Tuning the band gap of MgO (rock salt) through the biaxial strain in the plane normal to [111]

For MgO (rock salt), where does the band gap hit 4.44 eV, to within 0.04 eV, as we vary the biaxial strain in the plane normal to [111]? We find out with PBEsol in the unnamed plane-wave code. We're limited here, because the only settings available for a run are -1.03, 0, +0.76, +2.47 and +2.61 %.

Our opening run at 0 % yields 4.62 eV. Too high, but one run alone doesn't show the direction, so we try -1.03 % next and get 4.75 eV.

The linear estimate from the last two runs is about +1.43 %. We take +0.76 %, as close as we can get, which gives 4.45 eV. That result is within the tolerance, and the search ends.